One at a time, 10 crystals that contain selenium are calculated with PET-OMat-S in UPET 0.3.1 until one has a bulk modulus of 72.1 GPa, within 3.0 GPa. The volume per atom of the candidates, taken from earlier calculations, is listed below.

```
candidate,structure,volume per atom (Å³)
Mg3HgSe2S2,Cmm2,25.864
Co3Ge2SeS,R3m,14.474
Na2CdSnSe4,C2/m,25.092
Sn4TeSe2S,C2/m,28.230
NaAgBi2P4Se12,P1,28.198
MgCuSeS,Pmm2,22.042
FeCo8Se3S5,I4mm,14.876
Mg5SeS4,C2/m,18.446
Zr2FeRuSe2,R3m,17.822
Fe3SeO6,R3,11.314
```

For crystals that contain selenium, earlier results link a larger volume per atom to lower values of bulk modulus in most cases, which guides the choice of candidate. Calculated first, Sn4TeSe2S gives 45.7 GPa. The value is too low, so Na2CdSnSe4 is tried next for its smaller volume per atom of 25.092 Å³. It gives 35.0 GPa. Moving to Na2CdSnSe4 took the result away from the target, so the volume per atom is only a rough guide. The search goes on. Since that is too low, we pick a crystal with a smaller volume per atom, namely Zr2FeRuSe2 at 17.822 Å³. It gives 114.9 GPa. Through the last two results, a straight line meets the target near a volume per atom of 21.716 Å³. MgCuSeS, with 22.042 Å³, is closest of those left and gives 59.8 GPa. That is too low, so a crystal with a smaller volume per atom comes next: Mg5SeS4, with 18.446 Å³. It gives 71.4 GPa. This is the crystal that was looked for, and the search ends.